## Finding the biaxial strain in the (0001) plane that gives Ta2NbV3N6 (P-6) a target density

This workflow looks for the biaxial strain in the (0001) plane that brings the density of Ta2NbV3N6 (P-6) to 9.01 g/cm³, with a tolerance of 0.02 g/cm³. The calculations use MACE-MPA-0 in MACE. Runs are available only at the following settings: 0, +1, +2 and +3 %.

A first run is made at 0 %. It gives 9.13 g/cm³. A result that is too high can be corrected with a known relation, namely that stretching a crystal usually lowers its density. Following it, the search continues at +1 %, which gives 9.02 g/cm³. This value matches 9.01 g/cm³ within the tolerance, which ends the search.